**Thickness of a film with (110) faces needed for a target minimum direct gap of MgSiN2 (I-42d)**

Aim: find the thickness of a film with (110) faces at which the minimum direct gap of MgSiN2 (I-42d) reaches 2.85 eV, within 0.03 eV. Calculations with PBEsol in Quantum ESPRESSO 7.5 answer this. Calculations can be done at 4.9, 8.1, 11.4 and 14.7 Å and at no other setting.

At 14.7 Å, the first run gives 2.94 eV.

The value from the first run is too high. That run used an extreme setting, so only one direction is left. We take 8.1 Å next. The result is 2.68 eV.

The results at 8.1 Å and 14.7 Å bracket the target. So 11.4 Å is next. Result: 2.86 eV.

This matches 2.85 eV within the tolerance. The search stops after three runs.

The runs are collected in the table below. The order is that of execution.

```
thickness (Å)  minimum direct gap (eV)
14.7                              2.94
8.1                               2.68
11.4                              2.86
```